At which strain along [010] under uniaxial stress does the mean nearest-neighbour distance of Si2GeSn3N8 (Pm) come to 1.859 Å, within 0.001 Å? Calculations with PBE, run in VASP, are used to settle this. No runs can be made between the listed settings, which are -1.5, -0.75, 0, +0.75 and +1.5 %.

Starting at 0 %, the workflow obtains 1.855 Å.

The latest result is too low. The next setting is taken from the side indicated by the fact that stretching a crystal usually moves its atoms apart, so the search proceeds to +1.5 %, where the value is 1.859 Å.

This meets the target within the allowed tolerance, and the search ends with two runs in total.